Which of these 10 crystals that contain arsenic has a minimum direct gap of 3.061 eV, within 0.040 eV? The minimum direct gap is calculated with r2SCAN0 in the unnamed plane-wave code, one candidate at a time. The crystal structures were relaxed with r2SCAN before these calculations.

Here is the mean atomic mass of every candidate, known beforehand:

```
candidate  structure  mean atomic mass (u)
RbZn2AsSe      I-4m2                 74.02
In5SbAsP3        R3m                 86.37
Ga5SbAsP3        R3m                 63.82
RbMg2AsSe      I-4m2                 57.59
AlInBAs3          Cm                 62.90
GaInAs2         P3m1                 83.60
Ga5AsP3N        Imm2                 53.05
Ga3AlAs4        P3m1                 66.98
B5SbAsP3         R3m                 34.37
RbCa2AsSe      I-4m2                 63.90
```

Earlier results for crystals that contain arsenic show that those with a higher mean atomic mass mostly have a smaller minimum direct gap. This helps decide which candidate to try next.

First up is In5SbAsP3. Its minimum direct gap comes out at 0.697 eV.

Too low. We move to a lower mean atomic mass and try B5SbAsP3 (34.37 u), which gives 3.083 eV.

This is the crystal the search was after, found after two runs.